The aim is to identify the biaxial strain in the (0001) plane for which SrMg2Sb2 (P-3m1) exhibits a density of 4.086 g/cm³ within 0.010 g/cm³. The calculations employ r2SCAN as implemented in VASP. The available runs are restricted to settings of -2, -1, 0, +1 and +2 %.

At 0 %, the first result is 4.145 g/cm³. The value obtained so far is too high. Since stretching a crystal usually lowers its density, the next run used +2 %, which gave 4.031 g/cm³. The straight line through the preceding two runs meets the target at roughly +1.0 %. At the nearest available setting, +1 %, the result is 4.088 g/cm³. The value thus meets the target of 4.086 g/cm³ within the stated tolerance, and the search ends here after three runs.